Among 17 crystals that contain magnesium, one with a band gap within 0.30 eV of 2.83 eV is sought. Calculations are performed with HSE06@PBE in GPAW for a single candidate at a time. All structures were first relaxed using PBEsol, and the present calculations were performed on these relaxed structures. The following table gives the known mean atomic mass for every candidate.

| candidate | mean atomic mass (u) |
|---|---|
| Mg6Te3Se2S (Pm) | 60 |
| Mg6SbPN2 (P4/mmm) | 33 |
| MgZnCd2Te4 (P3m1) | 103 |
| MgF2 (fluorite) | 21 |
| Rb2BaMgP2O8 (P-3m1) | 37 |
| MgHgSi2S5O (P1) | 46 |
| Ca2MgCd3Sb4 (Cm) | 93 |
| Mg4Ta2O9 (P-3) | 40 |
| NaLaMg4Bi4 (P2/m) | 110 |
| LiMg2Ag3C4O12 (P1) | 28 |
| MgZrB2O6 (R-3) | 23 |
| Mg3CdF8 (C2/m) | 28 |
| MgZnCd3Te5 (Cm) | 106 |
| Mg3CdTe2Se2 (Pm) | 75 |
| MgZnCd2S4 (Pm) | 55 |
| Mg3Br4F2 (I4/mmm) | 48 |
| MgCd3TeSe2S (Pm) | 85 |

Among crystals that contain magnesium, a higher mean atomic mass has in earlier results mostly gone with a smaller band gap, and the selection is guided accordingly.

The first candidate is MgZrB2O6, with a calculated band gap of 6.48 eV. This is too high, so a crystal with a higher mean atomic mass is taken next. The choice is Mg6Te3Se2S, with a mean atomic mass of 60 u, and it gives 2.72 eV. This crystal therefore meets the target of 2.83 eV, and the search concludes after two runs.